Worked example: the biaxial strain in the (111) plane at which FeNi3 (Cu3Au type) reaches a given volume per atom

Worked exercise: using r2SCAN in the unnamed code, determine the biaxial strain in the (111) plane for which the volume per atom of FeNi3 (Cu3Au type) equals 11.340 Å³ to within 0.040 Å³. It should be borne in mind that the computations are limited to 0, +1.5, +3 and +4.5 %.

The first run, at 0 %, gives 10.847 Å³. As the current value is too low and stretching a crystal usually gives it more volume, the search moves to +3 %. This gives 11.321 Å³. This lies within the tolerance, so we are finished after two runs.